This search runs through 10 crystals of three elements one at a time, calculating the elastic constant C12 with PBE+U in VASP 6.6.1, until one gives 88.4 GPa within 4.0 GPa. Previous calculations provide the following volume per atom for the candidates.

| candidate | volume per atom (Å³) |
|---|---|
| CsCaF3 (cubic perovskite) | 19.257 |
| GeCO4 (F-43m) | 15.569 |
| LuNiP (half-Heusler) | 16.439 |
| Ce3ZrO8 (P4/mmm) | 13.165 |
| CsMgF3 (cubic perovskite) | 15.325 |
| CsMnF3 (cubic perovskite) | 17.015 |
| HfSnO3 (cubic perovskite) | 14.165 |
| TiSnO3 (cubic perovskite) | 12.477 |
| ZrSnO3 (cubic perovskite) | 14.530 |
| NbFeSb (half-Heusler) | 17.432 |

Among crystals of three elements, a larger volume per atom has mostly gone with a lower elastic constant C12 in earlier results. The search uses this as a guide.

For CsMnF3, the first candidate, the elastic constant C12 is 41.1 GPa. Too low. A crystal with a smaller volume per atom is chosen, CsMgF3 (15.325 Å³), and gives 47.2 GPa. The value is too low. The candidate Ce3ZrO8 has a smaller volume per atom, 13.165 Å³, and its result is 178.7 GPa. A straight line through the two latest results gives a volume per atom of about 14.648 Å³. ZrSnO3 comes nearest with 14.530 Å³, and its result is 87.5 GPa. This matches 88.4 GPa within the tolerance. The search ends here.